Search over 10 crystals that contain selenium. Target formation energy: -0.72 eV/atom within 0.06 eV/atom. Each candidate is a separate RPA@r2SCAN calculation in VASP. The input structures had been relaxed with r2SCAN first.

The table lists the mean atomic mass of all candidates, known beforehand.

| candidate | mean atomic mass (u) |
|---|---|
| MgSe (wurtzite) | 51.64 |
| GaSe (zinc blende) | 74.35 |
| MgSe (rock salt) | 51.64 |
| Pt2SeO (P4/mmm) | 121.28 |
| MgCdSe2 (R3m) | 73.66 |
| MgZn2Se2S (P3m1) | 57.51 |
| AlCuSe2 (R3m) | 62.12 |
| Al4SeC2S (I-4) | 30.37 |
| VGaSe2 (R-3m) | 69.65 |
| PbSe2 (I4/mcm) | 121.71 |

Known trend for crystals that contain selenium: mean atomic mass and formation energy mostly rise together. The choice of candidates follows this.

First: PbSe2. Result: -0.41 eV/atom. The value is too high, so the search moves to a lower mean atomic mass. Pt2SeO has 121.28 u, and its result is 0.41 eV/atom. The rule of thumb fails for Pt2SeO. Other factors besides the mean atomic mass matter. The search continues. Since the value is too high, the search turns to a lower mean atomic mass, choosing VGaSe2 (69.65 u). It gives -0.49 eV/atom. Linear estimate: mean atomic mass about 56.46 u. Closest left: MgZn2Se2S, at 57.51 u. Value: -0.97 eV/atom. The two latest results on a straight line point to a mean atomic mass near 63.83 u. Of the remaining crystals, AlCuSe2 is closest, with 62.12 u. It gives -0.73 eV/atom. This is the crystal the search was for. The search ends.